The question here is which of 11 crystals of space group P4/mmm has a mean nearest-neighbour distance of 2.149 Å to within 0.010 Å. We calculate the mean nearest-neighbour distance candidate by candidate with rigid-ion Morse, using LAMMPS.

Below, the candidates are listed together with their known mean atomic mass.

```
candidate   mean atomic mass (u)
Ca2TiSiO6                     25
BaSrTi2O6                     42
Sr2CaTi3O9                    34
BaCaZr2O6                     46
CaTiAl2O6                     24
BaSrO2                        64
SrSc2TiO6                     32
Ba2CaTi3O9                    40
Sr3ZrSn2O9                    49
Ba2TiSnO6                     54
Ca3ZrTi2O9                    30
```

Earlier results for crystals of space group P4/mmm show that those with a higher mean atomic mass mostly have a larger mean nearest-neighbour distance, and we use this to guide the choice among them. We begin with Sr2CaTi3O9, whose mean nearest-neighbour distance comes out at 2.102 Å. Being below the target, this calls for a candidate with a higher mean atomic mass. Ba2CaTi3O9, at 40 u, gives 2.122 Å. A straight line through the last two results puts the target at a mean atomic mass of about 48 u. Of the candidates left, Sr3ZrSn2O9 comes nearest, with 49 u, and it gives 2.210 Å. A linear estimate from the two latest results points to a mean atomic mass around 43 u, and BaSrTi2O6 (42 u) is the nearest candidate still left. It gives 2.143 Å. This is close enough to 2.149 Å to satisfy the tolerance, and we take this crystal as the result.